Using BKS in LAMMPS 22 Jul 2025, we calculate the volume per atom of SiO2 (rutile) at several values of the strain along [110] under uniaxial stress until it reaches 7.46 Å³, within 0.01 Å³. Here the available settings are -3.6, -2.4, -1.2 and 0 %, and results exist for no others.

We begin at 0 % and obtain 7.62 Å³. The result up to now is too high. It is known that stretching a crystal usually gives it more volume, so the setting should be changed in that sense, and we therefore try -1.2 %, obtaining 7.57 Å³. A linear estimate based on the last two runs gives about -3.8 %. The nearest possible setting, -3.6 %, yields 7.47 Å³. With this result inside the tolerance, the search is finished.